Among 13 crystals of space group P2/m, which one has a maximum zone-centre phonon frequency without LO shift of 269 cm⁻¹, within 20 cm⁻¹? SevenNet-0 calculations in SevenNet 0.13.0 are run for one candidate at a time. The mean atomic mass of each candidate is already known:

```
candidate,mean atomic mass (u)
Ni3Cu5,61.73
Li2VGaO4,24.82
CrMoSe2C2,54.99
TaNb3S8,59.68
TaW3,183.12
TaNb3O8,48.97
Li2VInO4,30.45
Li2VAlO4,19.48
MnCoAs4,68.93
YScAl2N4,30.48
ScInCu2O4,43.86
HfNb2VN4,58.91
NbW2Mo,139.13
```

For crystals of space group P2/m, earlier results indicate that the maximum zone-centre phonon frequency without LO shift is mostly lower where the mean atomic mass is higher. The search uses this to decide which candidate to try. Run 1 is TaNb3S8. Its maximum zone-centre phonon frequency without LO shift comes out as 423 cm⁻¹. Above the target. A higher mean atomic mass is needed, so MnCoAs4 comes next, with 68.93 u. Its result is 273 cm⁻¹. That matches 269 cm⁻¹. Search done after two runs.